At which thickness of a film with (11-20) faces does the surface energy of Si3C (R3m) come to 0.968 J/m², within 0.010 J/m²? I tried to answer this with PBEsol calculations in GPAW. The settings available to me were limited to 4.9, 6.6, 8.2 and 9.9 Å.

I started at 6.6 Å and got 1.123 J/m². The result is too high, and I do not yet know which way to turn. At 4.9 Å, I get 1.176 J/m². Wrong direction. On the other side, at 8.2 Å, the result is 1.033 J/m². Right direction, not far enough. The next run, at 9.9 Å, gives 0.965 J/m². That is close enough to the target of 0.968 J/m², so the search ends after four runs.